## Screening crystals that contain gallium for a given transverse speed of sound

Which of 15 crystals that contain gallium has a transverse speed of sound of 5.4 km/s, within 0.1 km/s? The transverse speed of sound is calculated for one candidate at a time with MACE-MPA-0+D3(BJ) in MACE 0.3.16.

The candidates and their volumes per atom, as found in earlier calculations, are these:

| candidate | structure | volume per atom (Å³) |
|---|---|---|
| LuGaO3 | R32 | 11.6 |
| ScAlGaInO6 | Cm | 11.8 |
| ScZn2Ga3O8 | R-3m | 11.0 |
| YAl2Ga2InN6 | P1 | 12.5 |
| Al5GaN6 | R32 | 9.9 |
| Ga6As5N | P3m1 | 21.0 |
| Ga2In4Sb3P3 | Cm | 27.8 |
| AlGaAu2O4 | R-3m | 11.7 |
| Ga6As5N | P31m | 20.5 |
| Lu3GaO6 | R3 | 12.4 |
| AlGa3O6 | Cm | 10.3 |
| Mg2Zn4Ga3InO12 | Pm | 11.8 |
| Ga2In2Sb3As | Pmm2 | 30.1 |
| Sc3Ga5N8 | I-4m2 | 12.4 |
| Al2GaBSb4 | Pm | 26.0 |

The choice of candidate follows a pattern seen earlier for crystals that contain gallium. Where the volume per atom is larger, the transverse speed of sound is mostly lower.

We begin with Ga2In4Sb3P3. Its transverse speed of sound comes out as 2.1 km/s. The result is below the target. We turn to Al5GaN6, whose volume per atom is smaller at 9.9 Å³, and obtain 5.4 km/s. Its value matches the target of 5.4 km/s within the tolerance, so this is the crystal the search looked for.